**Search for a target refractive index among crystals of space group Fm-3m that contain fluorine**

Out of 12 crystals of space group Fm-3m that contain fluorine, I wanted one whose refractive index came to 1.438 within 0.008. I ran PBE calculations in VASP 6.6.1, one candidate after another. Values of band gap for all candidates were available from earlier calculations, as follows:

```
candidate	band gap (eV)
Rb2NiF6	1.7
CsRbCd2F6	3.2
Rb2GeF6	5.9
Cs2NiF6	1.7
Cs2GaAgF6	2.7
RbKCd2F6	3.1
Rb2CaMgF6	6.8
Rb2SiF6	7.0
RbKMg2F6	6.9
Ag2SiF6	2.4
K2GaAgF6	2.2
K2MgZnF6	5.5
```

I relied on a trend seen in earlier results for crystals of space group Fm-3m that contain fluorine: a larger band gap mostly came with a lower refractive index.

1. I started with RbKCd2F6, which gave 1.529.
2. Too high, so I moved to a larger band gap and tried K2MgZnF6, whose band gap is 5.5 eV. The result was 1.473.
3. From a linear estimate based on the last two results, the target corresponded to a band gap of roughly 7.0 eV. The closest remaining candidate was Rb2SiF6, at 7.0 eV, which gave 1.372.
4. The last two points, on a straight line, pointed to a band gap of about 6.0 eV. Among the remaining crystals, Rb2GeF6 with 5.9 eV was closest. It gave 1.395.

After four runs, I stopped the search with nothing found. The target was 1.438. The results and the search rule put the wanted band gap between 5.5 eV and 5.9 eV, and no candidate left untried had a band gap there. The nearest we got was K2MgZnF6, with 1.473.